At which number of layers does the minimum direct gap of PbO (P4/nmm) come to 2.56 eV, within 0.04 eV? This was determined from r2SCAN+rVV10 calculations in the unnamed plane-wave code. Only the settings 1, 2, 3 and 4 layers are accessible in the present set of runs.

Starting from 4 layers, we obtain 2.44 eV.

3 layers was tried next, because the first run, made at the end of the range of settings, gave a value that was too low and left candidates on one side only. It gave 2.53 eV.

This lies within the tolerance, and the search for 2.56 eV ended after two runs.